Using GFN1-xTB in tblite, we calculate the minimum direct gap of 9 crystals that contain sulfur one by one until a value of 0.88 eV, within 0.03 eV, is found.

As a guide, the following table lists the known mean atomic mass of each candidate.

| candidate | structure | mean atomic mass (u) |
|---|---|---|
| W2MoSe2S4 | P3m1 | 83 |
| W2Se3S | Cm | 106 |
| W2Se3S | P2/m | 106 |
| ZrMoS5 | I4mm | 50 |
| WMo3Se5S3 | P3m1 | 80 |
| WSeS | Pm | 98 |
| W2SeS3 | P2_1/m | 90 |
| W2SeS3 | R3m | 90 |
| WMoSe2S2 | P-6m2 | 84 |

Earlier results for crystals that contain sulfur show that those with a higher mean atomic mass mostly have a larger minimum direct gap. We use this to guide the choice among the candidates. The search opens with W2Se3S (Cm), which gives 1.70 eV. We are above the target, so a crystal with a lower mean atomic mass comes next. For WMo3Se5S3, with 80 u, the value is 0.88 eV. This is close enough to the target of 0.88 eV, so this is the crystal we set out to find.